To find the biaxial strain in the (100) plane that brings the mean nearest-neighbour distance of ZnCr4CuO8 (I-4m2) to 1.959 Å within 0.001 Å, a series of PBEsol calculations was run in Quantum ESPRESSO. Calculations are, however, available only at 0, +1.2, +2.4 and +3.6 %, so the answer must be drawn from these settings alone.

Starting at 0 %, one obtains 1.952 Å. Because stretching a crystal usually moves its atoms apart, a value that is too low indicates which side of the range to explore. The next run, at +2.4 %, yields 1.966 Å. On a linear estimate, the target should be met at approximately +1.2 %. The closest setting on offer is +1.2 %, and there the result is 1.959 Å. This falls within the tolerance, and the search concludes after three runs.